Finding the share of Sc replaced by Ga that gives Sc2O3 (R-3c) a chosen lattice parameter a

For Sc2O3 (R-3c), the lattice parameter a should reach 5.1889 Å, within 0.0080 Å. The task is to find the share of Sc replaced by Ga at which this happens. Each run is an r2SCAN calculation in the unnamed code. The set of possible settings is 0, 37.5, 50, 75 and 100 %, and no others can be run.

A first run is made at 50 %. It gives 5.1688 Å. So far the value is too low. A single run cannot show the direction. The next run is at 0 %. It gives 5.3327 Å. The runs at 0 % and 50 % enclose the target. The setting 37.5 % lies between them. There the result is 5.2080 Å. No setting meets the target of 5.1889 Å. It falls between the results for 37.5 % and 50 %, which are neighbours. Both results miss the tolerance. The best choice is 37.5 %, which gives 5.2080 Å. Linear interpolation puts the target at about 44 %.

The following table gives each run in the order of calculation.

```
share replaced (%)	a (Å)
50	5.1688
0	5.3327
37.5	5.2080
```